Search for a given elastic constant C11 among crystals with the wurtzite structure

Which of 9 crystals with the wurtzite structure has an elastic constant C11 of 391 GPa, within a tolerance of 10 GPa? To answer this, the elastic constant C11 is computed for each candidate in turn with LDA in SIESTA. Earlier calculations provide the formation energy of each candidate, as listed in the following table.

| candidate | formation energy (eV/atom) |
|---|---|
| GaN | −0.99 |
| GaP | −0.39 |
| BN | −1.83 |
| AlSb | −0.16 |
| MgS | −1.60 |
| AlN | −1.92 |
| HgS | −0.46 |
| GaAs | −0.32 |
| InAs | −0.22 |

The choice of candidates rests on earlier findings for crystals with the wurtzite structure, according to which their formation energies and elastic constants C11 mostly vary in opposite directions.

The first candidate is GaN, and its elastic constant C11 comes out at 357 GPa. This result is too low, so a crystal with a lower formation energy is taken next: MgS, whose formation energy is −1.60 eV/atom. It gives 86 GPa. The result for MgS moved away from the target, contrary to the rule of thumb, which shows that the formation energy does not determine the outcome alone. The search continues nonetheless. Since the value falls short of the target, the search turns to a crystal with a lower formation energy, namely AlN (−1.92 eV/atom). The result is 392 GPa. This crystal thus satisfies the condition of the search, which ends here.